Finding the biaxial strain in the (110) plane that gives ZrSiO4 (I4_1/amd) its target minimum direct gap

At which biaxial strain in the (110) plane does the minimum direct gap of ZrSiO4 (I4_1/amd) hit 12.570 eV, within 0.020 eV? We find out by running LC-ωPBE calculations in VASP 6.6.1. We did not relax the structures in this step. That had already been done with r2SCAN. We can run the calculations at 0, +1.5, +3 and +4.5 % and at no other settings.

Our first run is at 0 %. It comes out at 12.667 eV.

Too high at the very first setting, which was already at the edge of the range. So the search can only continue on one side, and +3 % is the next stop. It returns 12.412 eV.

From the last two runs, a linear estimate lands at about +1.1 %. The closest setting we can use is +1.5 %. Result: 12.567 eV.

The search ends here, since this is within the tolerance. Total: three runs.

For reference, here are all the runs described above, in the order they were made:

| strain (%) | minimum direct gap (eV) |
|---|---|
| 0 | 12.667 |
| 3 | 12.412 |
| 1.5 | 12.567 |